The task is to find the biaxial strain in the (100) plane at which Zr3Hf3Al2N2 (Amm2) has a mean nearest-neighbour distance of 2.387 Å, within 0.001 Å, using PET-OMat-S in UPET. The choice is limited to 0, +1.2, +2.4 and +3.6 %, since runs are possible only there.

The search starts at 0 %, which gives 2.377 Å.
So far the result is too low, and stretching a crystal usually moves its atoms apart. The search therefore continues with +1.2 %, giving 2.387 Å.
This meets the target of 2.387 Å within the tolerance after two runs.